Target: a minimum direct gap of 3.291 eV, within 0.090 eV, among 8 crystals of three elements. Calculations are AM05 in Elk, one candidate per run. Geometries: relaxed earlier with r2SCAN, then kept fixed for these calculations. Known beforehand for all candidates: the mean atomic mass, as follows.

```json
[
  {"candidate": "KSnI3 (cubic perovskite)", "mean atomic mass (u)": 107.70},
  {"candidate": "AlGa2Sb3 (I-4m2)", "mean atomic mass (u)": 88.62},
  {"candidate": "Ca2MgS3 (P-3m1)", "mean atomic mass (u)": 33.44},
  {"candidate": "Li3AgSe2 (R-3m)", "mean atomic mass (u)": 47.77},
  {"candidate": "Ca2MgTe3 (P-3m1)", "mean atomic mass (u)": 81.21},
  {"candidate": "Cs2SnCl6 (Fm-3m)", "mean atomic mass (u)": 66.36},
  {"candidate": "Al2AsP (Pmn2_1)", "mean atomic mass (u)": 39.96},
  {"candidate": "GaAlP2 (P3m1)", "mean atomic mass (u)": 39.66}
]
```

From what I have seen before for crystals of three elements, the minimum direct gap tends to fall as the mean atomic mass rises. I pick candidates on that basis.

1. Candidate 1 is AlGa2Sb3. Result: 0.356 eV.
2. That is too low, so next is a crystal with a lower mean atomic mass: Ca2MgS3, at 33.44 u. It gives 3.266 eV.

That matches 3.291 eV within tolerance, so I have my crystal.